Which of the crystals of two elements has the elastic constant C44 we are after?

This example shows how to search 11 crystals of two elements for an elastic constant C44 of 19.5 GPa, to within 3.0 GPa, by calculating the elastic constant C44 of one candidate at a time with PET-OMAD-S in UPET 0.3.1.

The table below lists the volume per atom of each candidate, taken from earlier calculations.

```
candidate  structure  volume per atom (Å³)
Nb3Ir          Pm-3n                 16.72
AlAs        wurtzite                 22.89
Hf3Pt4        I4/mmm                 17.61
HgTe        wurtzite                 34.61
Nb3Sb          Pm-3n                 17.98
Zr3Pd5        P4/mmm                 17.12
Si5Ge3         P-43m                 20.90
Hf2Cd         I4/mmm                 20.95
ZnO         wurtzite                 11.81
TiW4            I4/m                 15.62
Hf2Ge         I4/mcm                 18.84
```

Earlier results for crystals of two elements show that those with a larger volume per atom mostly have a lower elastic constant C44. We use this to guide our choice.

We start with Hf2Ge, whose elastic constant C44 comes out as 82.5 GPa. We are above the target, so we go to AlAs, whose volume per atom is larger at 22.89 Å³. This gives 29.5 GPa. The result is above the target, so the next candidate should have a larger volume per atom. We choose HgTe, with 34.61 Å³, and get 8.9 GPa. Here the search finishes, and it has not turned up the crystal we wanted. Based on our results and on the rule used to choose candidates, a volume per atom between 22.89 Å³ and 34.61 Å³ would be expected, but none of the candidates still untried has one. Of everything we computed, AlAs's value of 29.5 GPa was the closest.